I looked for the biaxial strain in the (0001) plane at which the strain normal to the plane of SiC (wurtzite) hits -0.245 % (tolerance 0.030 %), using PBE in SIESTA. Runs are only available at -2, -1, +1 and +2 %.

At -2 % the result is 0.384 %.

The value is too high, and since a crystal that is stretched in a plane usually gets thinner across it, the next run uses -1 %. It gives 0.190 %.

Drawing a straight line through the last two results gives about +1.2 %. At +1 %, the closest setting, the result is -0.171 %.

Right direction, but not far enough, so next is +2 %: -0.329 %.

Neither +1 % nor +2 % gets within the tolerance of the target, although -0.245 % lies between their results and no setting exists between them. +1 % is closest with -0.171 %, and interpolating between the two gives about +1.5 %.